There are 15 candidates, all crystals of space group I4mm. The goal is a maximum zone-centre phonon frequency without LO shift of 1192.0 cm⁻¹, with a tolerance of 30.0 cm⁻¹. Calculations use PET-OMAD-S in UPET 0.3.1, one crystal at a time. The table lists the mean nearest-neighbour distance for each candidate. The values come from earlier calculations.

| candidate | mean nearest-neighbour distance (Å) |
|---|---|
| HfTaNbC3 | 2.22 |
| TaVS5 | 2.21 |
| Mo2TeSO12 | 1.70 |
| Ti3TaGe2 | 2.61 |
| CuAgSn | 2.72 |
| In6BAs2P5 | 2.48 |
| Ca4BiAs | 3.07 |
| BaPtSi3 | 2.63 |
| Cs2Tl2BrCl5 | 2.87 |
| WMoO5 | 1.87 |
| Zr3Hf3WN7 | 2.21 |
| MoSiGe | 2.62 |
| BaGa3Pt | 2.70 |
| AlCuAg | 2.59 |
| LuScGaN3 | 2.14 |

Among crystals of space group I4mm, a larger mean nearest-neighbour distance mostly goes with a lower maximum zone-centre phonon frequency without LO shift. Earlier results show this. The choice of candidate follows it.

The first candidate is TaVS5. Its maximum zone-centre phonon frequency without LO shift comes out at 511.8 cm⁻¹. The result falls short of the target. So the search moves to a smaller mean nearest-neighbour distance, picking Mo2TeSO12 (1.70 Å). The result is 1192.7 cm⁻¹. This is the crystal sought. The search ends.